Locating a required minimum direct gap among crystals that contain carbon

This experiment searches 12 crystals that contain carbon for a minimum direct gap of 1.58 eV, with a tolerance of 0.06 eV. The minimum direct gap of each candidate is obtained separately with LDA in SIESTA. No relaxation was performed at this stage. The structures had already been relaxed with r2SCAN. The candidates with their known mean atomic mass are as follows.

```
candidate  structure  mean atomic mass (u)
HfSiC2        P6_3mc                 57.65
Si5SnC6           R3                 27.60
HfSi3C4         Amm2                 38.85
CaC2            C2/c                 21.37
NiCO3           R-3c                 23.74
Si5SnC6           C2                 27.60
Na2PdC2        P-3m1                 35.28
TiSi3C4         Amm2                 22.52
ZrSiC2        P6_3mc                 35.83
SnC           P6_3mc                 65.36
ZrSiC2          P3m1                 35.83
K2PtC2         P-3m1                 59.46
```

Earlier results for crystals that contain carbon show that those with a higher mean atomic mass mostly have a smaller minimum direct gap. This guides the choice of candidates. The search starts with SnC, which gives 1.14 eV. This is too low, so a crystal with a lower mean atomic mass is taken next: HfSiC2, with 57.65 u. It gives 1.07 eV. HfSiC2 does not follow the working rule: its result lies further from the target. The mean atomic mass cannot be the whole story, so the search proceeds. Since the value lies below the target, HfSi3C4 is chosen for its lower mean atomic mass of 38.85 u. Its result is 1.61 eV. The crystal sought has thus been found, and the search is complete.